## Tuning the volume per atom of MnBiS3 (C2/m) by biaxial strain in the (010) plane

Target: a volume per atom of 21.840 Å³ for MnBiS3 (C2/m), within 0.030 Å³. Parameter: biaxial strain in the (010) plane. Method: rev-vdW-DF2 in VASP 6.6.1. Calculations are available only at the following settings: 0, +0.75, +1.5 and +2.25 %.

Run 1 at +2.25 % gives 22.243 Å³. So far the value is too high. It is known that stretching a crystal usually gives it more volume. The next setting is therefore +0.75 %, which gives 21.841 Å³. This meets the target of 21.840 Å³ within the tolerance, and the search stops here.